# Which of the crystals of two elements has the desired mean nearest-neighbour distance?

Calculations with LDA in VASP are used to identify which of 11 crystals of two elements reaches a mean nearest-neighbour distance of 2.46 Å, within 0.05 Å. The candidates are treated one at a time. The table below gives the known mean atomic mass of every candidate.

| candidate | mean atomic mass (u) |
|---|---|
| Co2Ru (Amm2) | 73 |
| NiAg (NiAs type) | 83 |
| Ni4N (Pm-3m) | 50 |
| MnS2 (Pa-3) | 40 |
| La3Sc (Cu3Au type) | 115 |
| Rh3Ir (P-6m2) | 125 |
| SrLa (CsCl type) | 113 |
| LaH (NiAs type) | 70 |
| AlRe3 (Fm-3m) | 146 |
| AlAs (Pa-3) | 51 |
| HfAl3 (Cu3Au type) | 65 |

For crystals of two elements, earlier work suggests a general tendency: where the mean atomic mass is higher, the mean nearest-neighbour distance is mostly larger as well. The search makes use of this.

The first candidate is LaH, whose mean nearest-neighbour distance comes out as 2.57 Å. Since the value is too high, the next candidate should have a lower mean atomic mass. AlAs, with 51 u, gives 2.41 Å. This is the crystal the search was meant to find, and it took two runs to reach it.